For GaInS3 (R-3), the band gap depends on strain along [0001] under uniaxial stress. The aim is a value of 0.17 eV, within 0.01 eV. The calculations are done with PBE in the unnamed code. The settings at which a calculation may be performed are restricted to -1.5, -0.75, 0, +0.75 and +1.5 %.

The first result is 0.25 eV. It comes from the run at 0 %. Too high so far. One point cannot show the trend. The next run is at −0.75 %, and it gives 0.28 eV. A linear estimate from the last two runs points to about +2.00 %. The run at +1.5 % is the nearest possible. Its value is 0.17 eV. The value is close enough to the target. No further runs are needed.